## Adjustment of pressure to set the lattice parameter a of InAgS2 (R-3m)

The aim was to find the pressure at which the lattice parameter a of InAgS2 (R-3m) reached 3.62 Å, within 0.01 Å. This was answered with PBEsol calculations in SIESTA 5.4.2. The set of settings was fixed in advance at 0, 4, 8 and 16 GPa, so runs could be made at these values only.

At 0 GPa, the first run gave 3.77 Å. The result up to this point was too high, and pressure usually shortens the lattice parameters. The search therefore went on with 4 GPa, which gave 3.72 Å. The direction was right but the step too short. The next run, at 8 GPa, gave 3.68 Å. A straight line through the last two runs reached the target at about 14.0 GPa. The nearest setting available, 16 GPa, gave 3.62 Å. This was within the tolerance, and the search ended after four runs.